The task is to find which of 12 crystals of three elements has a minimum optical phonon frequency of 215 cm⁻¹, within 4 cm⁻¹. The minimum optical phonon frequency is calculated for one candidate at a time, with PET-OMat-S+D3(BJ) in UPET 0.3.1.

Previous calculations provide the bulk modulus of all candidates. The table below lists them.

| candidate | structure | bulk modulus (GPa) |
|---|---|---|
| TiPdGe | half-Heusler | 153 |
| Zn3CdO4 | P-4m2 | 124 |
| In4B3P7 | Cm | 91 |
| MgCdCl4 | P2/m | 21 |
| LiInTe2 | R3m | 25 |
| Sc2AlN3 | R3 | 151 |
| Al4P3N | Amm2 | 97 |
| BiSbTe3 | R3m | 35 |
| Mg2PI | R-3m | 48 |
| Na3SbS3 | R3c | 29 |
| CuSi2P3 | Imm2 | 102 |
| Sr3Se2S | P-6m2 | 45 |

For crystals of three elements, earlier results link bulk modulus and minimum optical phonon frequency. A higher value of one mostly comes with a higher value of the other. The choice of candidates follows this.

The first run is for CuSi2P3. It gives 93 cm⁻¹. Too low a value calls for a higher bulk modulus. The next candidate is TiPdGe, at 153 GPa. The result is 215 cm⁻¹. TiPdGe meets the target with 215 cm⁻¹. The search took two runs.